Minimum direct gap screening across crystals of space group R3

This section searches 13 crystals of space group R3 for one with a minimum direct gap of 4.164 eV to within 0.100 eV, calculating the minimum direct gap of each candidate in turn with PBE0@PBE in GPAW. All structures had been relaxed with PBEsol before these calculations.

Known mean atomic mass of the candidates:

| candidate | mean atomic mass (u) |
|---|---|
| Mg2SiSnO6 | 29.1 |
| Ga3InO6 | 42.0 |
| HfZn2PbO6 | 61.2 |
| KLiTaNbO6 | 41.6 |
| HfZn2SnO6 | 52.4 |
| Li2TaSbO6 | 41.3 |
| Hf3Sn3N8 | 71.7 |
| Li2BiSbO6 | 44.1 |
| CdPO3 | 38.3 |
| KLiTa2S6 | 60.0 |
| LuAlGa2O6 | 43.7 |
| Al2GaInO6 | 33.5 |
| Nb2PbO6 | 54.3 |

The selection uses a trend seen in earlier results for crystals of space group R3: a higher mean atomic mass mostly comes with a smaller minimum direct gap.

Starting with Hf3Sn3N8 gives 2.985 eV. The result is too low. KLiTa2S6, with a lower mean atomic mass of 60.0 u, follows and gives 2.109 eV. The result for KLiTa2S6 moved away from the target, against the rule of thumb. The mean atomic mass is therefore not all that counts. The search continues. Since the result falls short of the target, the search turns to KLiTaNbO6, whose mean atomic mass is lower, at 41.6 u. Its result is 5.196 eV. From the last two results, a linear estimate places the target at a mean atomic mass of about 47.8 u. The candidate nearest to this is Li2BiSbO6, with a mean atomic mass of 44.1 u. It gives 4.134 eV. This is within the tolerance of the target, so this crystal is the one sought.